We searched for the pressure that brings the mean nearest-neighbour distance of YNi4B (P6/mmm) to 2.197 Å within 0.002 Å, using PBEsol in VASP. The possible settings are 0, 2.5, 5, 7.5 and 10 GPa, and no others.

First result: 2.228 Å, at 0 GPa. 5 GPa is run next, because the value is too high and pressure usually brings the atoms closer together. It gives 2.211 Å. A straight line through the last two runs reaches the target near 9.1 GPa. The nearest available setting, 10 GPa, gives 2.197 Å. That matches 2.197 Å within tolerance, so the search stops here, after three runs.